For YN (rock salt), we search for the strain along [110] under uniaxial stress that gives a volume per atom of 14.662 Å³, with a tolerance of 0.020 Å³. The calculations use PBE in GPAW 26.7.0. The settings we are able to run are -4.5, -3, -1.5 and 0 %, and no others.

We start at -4.5 % and get 14.268 Å³. It helps to remember that stretching a crystal usually gives it more volume. Our value is too low, so -1.5 % is the next setting on the right side, and it gives 14.537 Å³. Fitting a straight line to the last two points gives about -0.1 %. The closest setting we can use is 0 %, with a result of 14.672 Å³. This value is close enough to the target, and we stop after three runs.

The table below lists every run described above, in the order in which it was made.

| strain (%) | volume per atom (Å³) |
|---|---|
| -4.5 | 14.268 |
| -1.5 | 14.537 |
| 0 | 14.672 |